I searched for the biaxial strain in the (0001) plane that gave In4SeS3 (P-3m1) a minimum direct gap of 0.16 eV within 0.03 eV, calculating each setting with LDA in SIESTA 5.4.2. I used structures that had been relaxed beforehand with r2SCAN+D3(BJ). The set of settings open to calculation was -1, 0, +1 and +2 %, and nothing else.

Starting at 0 %, I got 0.56 eV. This was too high. With only one result I could not tell which way to move, so the second run was at +1 %, giving 0.37 eV. A linear estimate from the previous two points gave about +2.1 %. I ran the nearest available setting, +2 %, which gave 0.18 eV. Since that was close enough to 0.16 eV, no further runs were needed.